The runs below seek the biaxial strain in the (0001) plane at which Sc2GaInN4 (R3m) has a band gap of 1.244 eV, within 0.007 eV. All of them were carried out with PBE in ABINIT. Calculations in this data set can be run only at -3, 0, +1.5 and +3 %, and no intermediate settings are available.

At 0 %, the starting point, the calculation yields 1.213 eV. Being too low, this first value calls for a second run to find the direction. At +3 % the result is 1.102 eV. The last step went the wrong way, so the next run is made on the other side, at -3 %, and gives 1.244 eV. This is within the tolerance of the target, so the search ended here after three runs.